Using VASP with PBE, the static permittivity is calculated for one candidate at a time, to find which of 13 crystals that contain platinum has a value of 19.75, within 0.70. The table below lists the minimum direct gap of each candidate, taken from earlier calculations.

| candidate | minimum direct gap (eV) |
|---|---|
| CdPtF6 (R-3) | 2.044 |
| ZrPtSi (half-Heusler) | 1.875 |
| K2PtH6 (Fm-3m) | 4.135 |
| K2PtF6 (P-3m1) | 2.494 |
| CaPtF6 (R-3) | 2.505 |
| Sr3CaPtO6 (R-3c) | 2.300 |
| TiPtSi (half-Heusler) | 1.738 |
| Na2PtO2 (Immm) | 1.936 |
| K2PtCl4 (P4/mmm) | 1.835 |
| TiPtSn (half-Heusler) | 1.442 |
| Cs2PtCl6 (Fm-3m) | 2.028 |
| ZnPtF6 (R-3) | 1.938 |
| HfPtSi (half-Heusler) | 2.143 |

Among crystals that contain platinum, the static permittivity has mostly been found to decrease as the minimum direct gap becomes larger in earlier results, so this helped decide which candidate to try next.

The search starts with K2PtH6, which gives 5.89. The result lies below the target, so CaPtF6 is tried next, as its minimum direct gap is smaller (2.505 eV). It gives 4.87. Here the rule of thumb fails, because the result for CaPtF6 moved away from the target. The minimum direct gap alone does not decide the outcome, so the search continues. Since the result is below the target, a crystal with a smaller minimum direct gap is chosen next. This is TiPtSn, whose minimum direct gap is 1.442 eV, and it gives 26.42. A straight line through the two latest results points to a minimum direct gap near 1.771 eV. The remaining candidate closest to this is TiPtSi (1.738 eV). The calculation yields 23.48. The last two results give a straight line. The target lies at a minimum direct gap of about 2.114 eV. Of the candidates left, HfPtSi is closest (2.143 eV). It gives 19.39. With this value inside the tolerance, this crystal is the one that was looked for.